## Dependence of the lattice parameter c of Nb2SiC (Pmmn) on pressure

Using PET-MAD-S 1.6 in UPET, we search for the pressure at which Nb2SiC (Pmmn) has a lattice parameter c of 7.36 Å, to within 0.01 Å. Calculations are available only at 0, 3, 6 and 12 GPa.

A first run at 0 GPa returns 7.43 Å. The value so far is too high. Since pressure usually shortens the lattice parameters, the next run used 6 GPa, which gave 7.36 Å. With this, the search for 7.36 Å is complete after two runs.